The task is to find a crystal with a band gap of 2.27 eV, within 0.09 eV, among 13 crystals that contain cadmium. Calculations run one by one with PBEsol in GPAW.

Earlier calculations give the formation energy for every candidate. These values are listed here.

```
candidate            formation energy (eV/atom)
Cd4Si3GeAs4P4 (P1)                      −0.1309
Mg2CdCu3As4 (P-42m)                     −0.0491
Mg5Cd3S8 (Cmm2)                         −1.1291
Sc6CdB2Sb (P4/mmm)                      −0.4812
Cd4CuAs3 (P-6m2)                         0.1340
Ga3CdPt2 (Pn-3m)                        −0.4572
Mn2CdSi (P4/mmm)                        −0.0283
MgCdAs2O7 (C2)                          −1.5361
Al3InCd2Se8 (C2)                        −0.7107
Zn3CdSe3S (R3m)                         −0.6599
MgCd3Te2Se2 (P3m1)                      −0.5837
Zn3Cd3TeS5 (P3m1)                       −0.6132
Mg3CdF8 (Pmmm)                          −3.1389
```

For crystals that contain cadmium, earlier results link formation energy and band gap. A higher formation energy mostly means a smaller band gap. The next candidate is chosen on that basis.

The search starts with Zn3Cd3TeS5, which gives 0.00 eV. Too low. So the next pick has a lower formation energy. MgCdAs2O7, with −1.5361 eV/atom, gives 2.26 eV. This crystal fits. The search is complete after two runs.